Task: find which of 13 crystals that contain titanium has a formation energy of -0.4674 eV/atom, within 0.1000 eV/atom. Formation energy is calculated one candidate at a time with PBEsol in VASP 6.6.1. Candidates and their mean atomic mass, known beforehand:

```
candidate	structure	mean atomic mass (u)
TiCu4Ru	F-43m	67.2
Ti6O	P-31m	43.3
CaTi2ZnO6	P4/mmm	29.7
TiNiSi	P-62m	44.9
TiTa2Si6	C222	64.3
TiMoS4	P-4m2	45.3
KCeTiO4	P4/nmm	41.6
ZrTiSi2N4O2	P1	28.3
BaSrTi2O6	Cm	41.7
TiTaGe2	Pmmm	93.5
Ti2TaAl6	C222	48.7
Ti3Zn	Pmm2	52.2
ZrTi2TaSi4	Cmmm	60.0
```

Earlier results for crystals that contain titanium show that those with a higher mean atomic mass mostly have a higher formation energy. This guides the choice of the next candidate.

Candidate one, TiTaGe2, yields -0.2576 eV/atom. To bring the value down, TiCu4Ru (mean atomic mass 67.2 u, so lower) is tried: -0.0220 eV/atom. TiCu4Ru shifted the value the wrong way. Mean atomic mass does not account for everything here. To bring the value down, ZrTi2TaSi4 (mean atomic mass 60.0 u, so lower) is tried: -0.5295 eV/atom. With this result inside the tolerance, this crystal is the answer. The search ends.